Using MACE-MPA-0 in MACE, we determined the pressure required for the density of Ni2AsP (C2/m) to equal 7.14 g/cm³ within 0.02 g/cm³. Runs are available at 0, 2, 4, 6 and 8 GPa and at no other settings.

The first calculation, at 2 GPa, gave 6.97 g/cm³. The value obtained so far was too low. Since pressure raises the density, the next run used 6 GPa, which gave 7.15 g/cm³. With this value inside the tolerance, the search was concluded.